Determination of the biaxial strain in the (0001) plane at which Se (P3_221) attains a given in-plane stress

For Se (P3_221), the in-plane stress depends on the biaxial strain in the (0001) plane. The aim is to find the setting that gives 0.21 GPa within a tolerance of 0.02 GPa, and r2SCAN+rVV10 calculations in VASP 6.6.1 are used for this. It is assumed that runs are possible at -1, -0.5, +0.5 and +1 % and at no other settings.

A first run is made at +0.5 %, and a value of 0.10 GPa is obtained. It is known that more stretching needs more tensile stress. With the current value too low, the setting is therefore moved to +1 %, and 0.20 GPa is obtained. The result agrees with the target within the tolerance, so the search is stopped after two runs.